The target is a volume per atom of 13.592 Å³ for WO3 (P4/ncc), to within 0.005 Å³. The setting varied is share of W replaced by Mo, and each run uses r2SCAN in the unnamed code. Runs exist for 0, 25, 50, 75 and 100 % only.

At 0 %, the starting point, the result is 13.537 Å³. Too low a value at the very first setting, which lies at one end of the range, leaves settings on one side only. Of these, 25 % is tried next and gives 13.541 Å³. The direction was right but the step too small. At 50 %, further on, the result is 13.564 Å³. A straight line through the last two runs reaches the target at about 80 %. The nearest available setting is 75 %, which gives 13.592 Å³. That result meets the target of 13.592 Å³ within the tolerance, so no further runs are needed.